To answer at which biaxial strain in the (0001) plane the density of TaNbAl10 (P312) reaches 4.582 g/cm³ within 0.008 g/cm³, runs with PBE in GPAW are carried out. Within this work, runs are possible at 0, +0.75, +1.5 and +2.25 % and at no other settings.

At +1.5 %, the first run yields 4.517 g/cm³. It is known that stretching a crystal usually lowers its density. With the present value too low, the next run therefore uses +0.75 %, which yields 4.557 g/cm³. Linear estimation from the last two runs gives about +0.28 %. Of the available settings, 0 % lies nearest, and it yields 4.596 g/cm³. No setting reaches the target. The neighbouring settings 0 % and +0.75 % give results on either side of 4.582 g/cm³, but neither lies within the tolerance. The closer of the two is 0 %, with 4.596 g/cm³. A straight line between the two results reaches the target at about +0.27 %.